Among 12 crystals that contain gallium, one is sought whose band gap lies within 0.06 eV of 0.95 eV. The band gap is obtained candidate by candidate from PBEsol calculations in VASP. Structural relaxation had been carried out earlier with PBE. The known mean atomic masses of the candidates are as follows.

```
candidate          mean atomic mass (u)
Ga5AsP4 (R3m)                      54.7
AlGaIn2O6 (Cm)                     42.2
Ga2CdSe4 (spinel)                  81.1
AlGaSe3 (Cc)                       66.7
GaFe2Ag4Si (R-3m)                  80.1
GaTlCo4Re2 (R-3m)                 110.3
Al2GaIn2As5 (Cm)                   72.8
AlGaAg2S4 (Aem2)                   55.1
GaAlP2 (Cm)                        39.7
GaAuTe2 (P4/nmm)                  130.5
AlGa3InN5 (Imm2)                   42.1
AlGa4In3P8 (Pm)                    56.1
```

Within crystals that contain gallium, earlier work shows that a smaller band gap is mostly found together with a higher mean atomic mass, and candidates are chosen accordingly.

Ga5AsP4 is taken first. Its band gap is 1.04 eV.

The result exceeds the target. The next candidate is therefore AlGa4In3P8, whose mean atomic mass is higher at 56.1 u, and it yields 0.93 eV.

With the target of 0.95 eV met within the tolerance, the search ends here, after two runs, with this crystal.